Suppose we need the mean nearest-neighbour distance of SiGe5N8 (I-4) to be 1.7892 Å, to within 0.0006 Å. At which biaxial strain in the (100) plane does that happen? Calculations with PET-OMAD-S+D3(BJ) in UPET can tell us. Keep in mind that runs can only be done at the following settings: -4.5, -3, -1.5 and 0 %.

The first calculation, at 0 %, gives 1.7993 Å. So far the value is too high. Since stretching a crystal usually moves its atoms apart, the next setting should lie on the side this points to, so we try −3 %. It gives 1.7894 Å. Here the result matches the target of 1.7892 Å within the tolerance, and the search ends.